## Screening crystals of space group Fm-3m that contain chlorine by lattice parameter a

Among 15 crystals of space group Fm-3m that contain chlorine, we search for one whose lattice parameter a is 9.75 Å within 0.03 Å. The candidates are calculated one by one with PBEsol, using VASP. Below are the candidates together with their known mean atomic mass.

```
candidate,mean atomic mass (u)
Rb2InAgCl6,60.6
Cs2GaCuCl6,61.2
Cs2ScAgCl6,63.1
K2ReCl6,53.0
Cs2CuBiCl6,75.1
Na6S2ClO8F,21.4
Li3WCl6,41.7
Rb2PbCl6,65.6
Na6BrClO2,28.5
Cs2NaSbCl6,62.3
K2WCl6,52.7
Rb2TeCl6,56.8
Rb2CuBiCl6,65.6
ZrTaCl6,60.6
Rb2HfCl6,62.5
```

For crystals of space group Fm-3m that contain chlorine, earlier calculations show that the lattice parameter a is mostly larger where the mean atomic mass is higher. We made use of this trend when choosing candidates.

For Rb2HfCl6, the first candidate, the calculated lattice parameter a is 10.08 Å. The result is above the target. We therefore pick K2WCl6, whose mean atomic mass is lower at 52.7 u, and obtain 9.68 Å. A linear estimate from the last two results gives a mean atomic mass of about 54.4 u. The closest remaining candidate is K2ReCl6, at 53.0 u. It gives 9.77 Å. This is within the tolerance of the target value, so this crystal is the one we wanted and no further candidates need to be checked.